The aim is to find, among 9 crystals of space group P6_3/mmc, one with a volume per atom of 12.4 Å³, to within 0.8 Å³. Candidates are calculated one after another with SCAN, using VASP. Each candidate's mean atomic mass is known beforehand:

| candidate | mean atomic mass (u) |
|---|---|
| C | 12 |
| Ta2Sb | 161 |
| CaHI | 56 |
| Sn | 119 |
| PbS | 120 |
| ZrRu2 | 98 |
| TiC | 30 |
| Nb2SnC | 79 |
| ZrNi2Sb | 83 |

The choice is guided by a trend seen earlier for crystals of space group P6_3/mmc. Those with a higher mean atomic mass mostly show a larger volume per atom.

Candidate 1 is Sn. The calculation gives 35.2 Å³.

Too high, so a lower mean atomic mass is wanted next. C, with 12 u, gives 5.6 Å³.

A straight line through the last two results puts the target at a mean atomic mass of about 37 u. Of the crystals left, TiC comes nearest, at 30 u, and gives 12.0 Å³.

Since this lies within the tolerance, the search ends with this crystal.